**GaIn3O6 (R3): finding the share of In replaced by Lu that gives the wanted lattice parameter a**

Goal: a lattice parameter a of 5.5033 Å for GaIn3O6 (R3), within 0.0030 Å, by adjusting the share of In replaced by Lu. Calculations: PBE+D3, CP2K. The only settings available for runs are 0, 33.3, 66.7 and 100 %.

First run: 0 %, result 5.4568 Å. Since the starting setting was already an extreme one and the result was too low, I could only move in one direction. The next run, with 33.3 %, gives 5.4637 Å. That step went the right way but not far enough, so I went further, to 100 %. It gives 5.5135 Å. Between 33.3 % and 100 % lies the target, so 66.7 % is next: 5.5022 Å. This meets the target of 5.5033 Å within the tolerance, and I stopped after four runs. An interpolation between the runs puts exactly 5.5033 Å at about 69.9 %.